The aim here is to find the strain along [0001] under uniaxial stress at which Li3Fe3TeO8 (R-3m) has a volume per atom of 11.020 Å³, to within 0.009 Å³. The runs were done with CHGNet 0.3.0 in the chgnet package. Calculations are available only at the following settings: -0.8, 0, +0.8 and +1.6 %.

Starting from 0 %, the first result is 10.904 Å³.

The value so far is too low. Since stretching a crystal usually gives it more volume, the next setting to try is +0.8 %, which gives 10.964 Å³.

A straight-line estimate through the last two runs lands at about +1.55 %. Since +1.6 % is the nearest available setting, that was run next, giving 11.018 Å³.

This is within the tolerance of the target, so the search stops here after three runs.